**Minimum direct gap among crystals that contain nitrogen**

Which of 16 crystals that contain nitrogen has a minimum direct gap of 0.851 eV, within a tolerance of 0.200 eV? To answer this, the minimum direct gap is computed for each candidate in turn with PBEsol in Quantum ESPRESSO.

Previous calculations have established the mean nearest-neighbour distance of each candidate, and these values are summarized in the table.

```
candidate,mean nearest-neighbour distance (Å)
Y5GaN6 (P-6m2),2.249
HfSi5N8 (I-4),1.757
YSc2In2N5 (I4mm),2.255
Sc2Al2InN5 (C2/m),2.110
Al2GaN3 (I4/mmm),2.027
Al7InN8 (P3m1),1.904
SnNF (half-Heusler),2.261
BN (wurtzite),1.560
Al2InN3 (I-4m2),1.947
SiGe3Sn2N8 (C2/m),1.946
YAl2N3 (P3m1),1.948
Ga3AlN4 (R-3m),2.083
Sc3AlN4 (Pm-3m),2.194
Li2HfN2 (P-3m1),2.093
MgSiN2 (Pna2_1),1.827
Al2GaInN4 (Amm2),1.931
```

In crystals that contain nitrogen, a larger mean nearest-neighbour distance has usually been associated with a smaller minimum direct gap. This observation, limited to crystals that contain nitrogen, guides the order in which candidates are examined. Starting with Al2GaInN4, the calculated minimum direct gap amounts to 1.647 eV. This result is too high, so a crystal with a larger mean nearest-neighbour distance is taken next: Al2GaN3, whose mean nearest-neighbour distance is 2.027 Å. It gives 3.481 eV. Against the expectation from the rule of thumb, Al2GaN3 gives a value further from the target. The mean nearest-neighbour distance is therefore not the sole factor, and the search proceeds. As the result is too high, YSc2In2N5 is chosen next, its mean nearest-neighbour distance of 2.255 Å being larger. It produces 0.549 eV. According to a straight line through the two most recent results, the target corresponds to a mean nearest-neighbour distance of about 2.232 Å. The candidate closest to this value is Y5GaN6, with 2.249 Å, and it produces 0.981 eV. Accordingly, this is the crystal sought, and no further candidates need to be examined.